Using PBEsol in Quantum ESPRESSO, we calculate the c-axis thermal expansion coefficient at 300 K of 12 crystals of two elements one by one until a value of 6.3 ×10⁻⁶/K, within 0.5 ×10⁻⁶/K, is found.

For each candidate, the bulk modulus from earlier calculations is given in the table below.

| candidate | structure | bulk modulus (GPa) |
|---|---|---|
| VAl3 | I4/mmm | 127.7 |
| VSe | WC type | 152.6 |
| Na3As | P6_3/mmc | 23.5 |
| NbIr | P4/mmm | 283.0 |
| BaO | P6_3/mmc | 62.9 |
| AlAg | NiAs type | 105.7 |
| LiMg | WC type | 25.5 |
| TiB2 | P6/mmm | 266.1 |
| ZrAu2 | I4/mmm | 168.5 |
| Ba2Hg | I4/mmm | 17.8 |
| SrZn5 | P6/mmm | 68.8 |
| AlRh | NiAs type | 189.1 |

Earlier results for crystals of two elements show that those with a higher bulk modulus mostly have a smaller c-axis thermal expansion coefficient at 300 K. This tendency guides the choice among the candidates.

The first candidate is LiMg, with a c-axis thermal expansion coefficient at 300 K of 31.7 ×10⁻⁶/K. Since the result is too high, the next candidate should have a higher bulk modulus. We choose TiB2, with 266.1 GPa, and obtain 7.0 ×10⁻⁶/K. From the last two results, a linear estimate suggests a bulk modulus of about 272.9 GPa. We therefore calculate NbIr, whose bulk modulus of 283.0 GPa is the closest left, and obtain 6.3 ×10⁻⁶/K. This value agrees with the target of 6.3 ×10⁻⁶/K within the tolerance, so this crystal is the one looked for.